The task is to find the pressure that brings the minimum direct gap of GeSnO3 (Amm2) to 3.07 eV, within 0.04 eV, using rSCAN in VASP. Just so it's clear where the structures come from, they had been relaxed with PBE beforehand, not with the method used for these values. The runs available to us cover 0, 2.5, 5 and 7.5 GPa, and nothing in between.

At 7.5 GPa, the first calculation comes out at 3.52 eV. Look at where we started: an end of the range, and the value was already too high. Only one direction is left, so we go to 2.5 GPa, which gives 3.04 eV. So we are within the tolerance of the target and can stop here.